Which of 13 crystals that contain lithium has a shear modulus of 72.64 GPa, within 4.00 GPa? The shear modulus is calculated with PBEsol in the unnamed plane-wave code, one candidate at a time.

The candidates and their mean nearest-neighbour distances, as obtained in earlier calculations, are as follows.

| candidate | mean nearest-neighbour distance (Å) |
|---|---|
| LiAl (Fd-3m) | 2.74 |
| Li2InBS4 (I-4) | 2.12 |
| Sr6Li2SbAsO12 (R-3) | 2.09 |
| LiGaSe2 (I-42d) | 2.44 |
| Li2NbBiO6 (P4/m) | 2.07 |
| Li2GaInS4 (I-4) | 2.34 |
| LiPTeO6 (Imma) | 1.80 |
| Li2HgSiTe4 (I-42m) | 2.60 |
| Li2TaNbSe6 (R3) | 2.48 |
| Li3BiTe3 (R3c) | 2.75 |
| Li2NbSbO6 (P4/m) | 2.04 |
| LiNi8 (I4/mmm) | 2.43 |
| LiInS2 (I-42d) | 2.43 |

Earlier results for crystals that contain lithium show that those with a larger mean nearest-neighbour distance mostly have a lower shear modulus. This guides the choice of candidates.

First, Li2InBS4 is calculated. Its shear modulus is 23.32 GPa. The result falls short of the target. Moving to a smaller mean nearest-neighbour distance, we take LiPTeO6 (1.80 Å), which gives 110.36 GPa. The last two results, on a straight line, place the target near a mean nearest-neighbour distance of 1.94 Å. We take Li2NbSbO6, the closest of the rest at 2.04 Å, and obtain 98.76 GPa. The result exceeds the target. Moving to a larger mean nearest-neighbour distance, we take Sr6Li2SbAsO12 (2.09 Å), which gives 54.08 GPa. Below target, so the search moves to Li2NbBiO6, with a smaller mean nearest-neighbour distance (2.07 Å), and obtains 73.26 GPa. Result: Li2NbBiO6, with 73.26 GPa, meets the target of 72.64 GPa.